For In (I4/mmm), the question is which thickness of a film with (001) faces gives a mean nearest-neighbour distance of 3.37 Å, within 0.01 Å. Calculations with PBE, run in GPAW, are used to answer it. For this question, results exist at 4.6, 6.9, 9.1 and 11.4 Å only.

At 6.9 Å, the starting point, the result is 3.35 Å. That lies too low. To learn which way the value moves, a second run is made at 9.1 Å. It gives 3.37 Å. This is close enough to 3.37 Å to stop, after two runs in total.